This entry finds the pressure at which the density of Cd4Te2SeS (Pm) reaches 5.472 g/cm³, within 0.010 g/cm³. Calculations with PBE in GPAW 26.7.0 supply each value. Only the settings 0, 0.5, 1 and 2 GPa are available for this search.

At 0 GPa, the first calculation gives 5.350 g/cm³. The value so far is too low. Since pressure raises the density, the search moves to 1 GPa, which gives 5.476 g/cm³. The value falls within the tolerance of the target, which ends the search. The runs, interpolated, reach exactly 5.472 g/cm³ at about 0.968 GPa.